Finding the biaxial strain in the (010) plane that gives Ga3As2P (Cc) a wanted density

We determine the biaxial strain in the (010) plane for which the density of Ga3As2P (Cc) equals 4.86 g/cm³ within 0.01 g/cm³, and we do so by running PET-OMat-S+D3(BJ) calculations in UPET 0.3.1. The calculations are possible at 0, +0.75, +1.5 and +2.25 % and at no other setting.

The first run, at 0 %, gives 4.91 g/cm³. So far the result is too high. We know that stretching a crystal usually lowers its density. This points to +1.5 %, which yields 4.81 g/cm³. A linear estimate from the last two points puts the target at about +0.75 %. The closest setting available is +0.75 %, and it yields 4.86 g/cm³. This lies within the tolerance of the target, so the search ends after three runs.